A search through crystals that contain chlorine for a wanted value of elastic constant C33

Which of 13 crystals that contain chlorine has an elastic constant C33 of 30.8 GPa, within 2.0 GPa? The elastic constant C33 is calculated with MACE-MPA-0 in MACE, one candidate at a time.

We start from known values. The volume per atom of each candidate has been calculated before, and the table shows the results.

| candidate | structure | volume per atom (Å³) |
|---|---|---|
| La3BiCl4O4 | I4mm | 19.8 |
| LiInTl2Cl6 | P-3m1 | 28.7 |
| K3I2Cl | P-3m1 | 41.1 |
| BaMgPCl | P4/nmm | 26.8 |
| LiInAsCl | R3m | 26.7 |
| Rb6IClO2 | P4/mmm | 34.4 |
| Cs2Sr2Br3Cl3 | P-4m2 | 40.5 |
| Cs2BrCl | P4/mmm | 39.6 |
| CsRbCl2 | P-3m1 | 40.0 |
| Li6IClO2 | P4/mmm | 13.4 |
| ZnPbCl6 | R-3 | 26.2 |
| EuSnCl2O2 | P4mm | 18.1 |
| CaCdAsCl | P-6m2 | 29.0 |

For crystals that contain chlorine, earlier results suggest that the elastic constant C33 tends to be lower when the volume per atom is larger. We let this guide the search.

1. A calculation for K3I2Cl comes first and yields 19.1 GPa.
2. Too low. We therefore choose Rb6IClO2, whose volume per atom is smaller (34.4 Å³), and find 39.0 GPa.
3. A straight line through the last two results puts the target at a volume per atom of about 37.2 Å³. Of the remaining crystals, Cs2BrCl comes nearest (39.6 Å³), and it gives 31.9 GPa.

This crystal meets the requirement, and we stop here after three runs.